Finding a crystal with a set density among crystals of two elements

To find which of 13 crystals of two elements reaches a density of 2.0 g/cm³ within 0.4 g/cm³, we ran PET-MAD-S 1.6 calculations in UPET, one candidate at a time.

We used the known mean atomic mass of the candidates, listed here.

| candidate | structure | mean atomic mass (u) |
|---|---|---|
| Si9Ge5 | R3m | 44.0 |
| Sr3In | Fm-3m | 94.4 |
| BaCu | P6_3/mmc | 100.4 |
| Ge3Pb | P6_3mc | 106.3 |
| AuBi4 | Ccce | 206.6 |
| V3Sb2 | R-3m | 79.3 |
| Hf6C5 | C2/m | 102.8 |
| Ta3B4 | Immm | 83.7 |
| CdAg3 | P6_3/mmc | 109.0 |
| InCd3 | Immm | 113.0 |
| MgTe | P6_3mc | 76.0 |
| AlP | wurtzite | 29.0 |
| Ca3In | Fm-3m | 58.8 |

For crystals of two elements, earlier results indicated that the density is mostly higher where the mean atomic mass is higher. The choice was guided by this.

For CdAg3, the first candidate, the result was 10.1 g/cm³.

Since the result was too high, we chose AlP, with a lower mean atomic mass (29.0 u). Its result was 2.3 g/cm³.

This crystal met 2.0 g/cm³, which ended the search after two runs.